The aim is to find, among 11 crystals that contain vanadium, a crystal whose formation energy is −0.206 eV/atom within 0.030 eV/atom. Each candidate is calculated in turn with PBE+D3(BJ) in VASP.

Each candidate's volume per atom is known from earlier calculations and appears in the following table.

| candidate | structure | volume per atom (Å³) |
|---|---|---|
| VReS4 | P-3m1 | 16.4 |
| Nb3VSe4S4 | P3m1 | 19.4 |
| VSnTe4 | P2/m | 27.5 |
| VSn2S6 | P-3m1 | 20.6 |
| VSeS | P-3m1 | 17.9 |
| VAsTe2Se2 | P2/m | 23.5 |
| NbVMo2S8 | P-6m2 | 17.4 |
| V2SeS3 | P-6m2 | 17.1 |
| V2Sn3Se2S8 | P3m1 | 20.7 |
| VS2 | CdI2 type | 16.0 |
| NbVTe4 | P-6m2 | 24.8 |

Within crystals that contain vanadium, volume per atom and formation energy mostly rise together in earlier results, with a larger volume per atom giving a higher formation energy. This guides which candidate comes next.

First up is Nb3VSe4S4, with a result of −0.951 eV/atom. The value falls short, so the next candidate has a larger volume per atom: VSnTe4 (27.5 Å³), giving −0.190 eV/atom. This crystal meets the target within the tolerance, which ends the search.